Among 12 crystals that contain silicon, one with a mean nearest-neighbour distance of 2.4295 Å, within 0.0300 Å, is sought. Calculations use PET-OMAD-S in UPET 0.3.1, for one candidate at a time.

We already know the mean atomic mass of every candidate. The values are listed here.

```
candidate     structure  mean atomic mass (u)
NaLiSiH6          F-43m                     7
Ni3Si        Cu3Au type                    51
MgZnSi2N4          P2_1                    25
ZrTi2SiO8          Cmmm                    29
HfTiSi         P6_3/mmc                    85
Si9C                 Cm                    26
Ta3Al2Si2C3         R3m                    69
TiSi2            P6_222                    35
Si4GeC              P-1                    33
ZrNb2PdSi4           Pm                    62
Co3PdSi4             R3                    49
CdSiAs2            Aem2                    73
```

The choice follows a trend seen in earlier results for crystals that contain silicon. Those with a higher mean atomic mass mostly have a larger mean nearest-neighbour distance.

The first candidate is HfTiSi. Its mean nearest-neighbour distance comes out at 2.6650 Å. Too high. The next candidate should have a lower mean atomic mass. Ta3Al2Si2C3, at 69 u, gives 2.2311 Å. By a straight line through the last two results, the target needs a mean atomic mass of about 76 u. We pick CdSiAs2, whose mean atomic mass of 73 u is closest. It gives 2.4047 Å. The crystal matches the target within the tolerance. The search ends.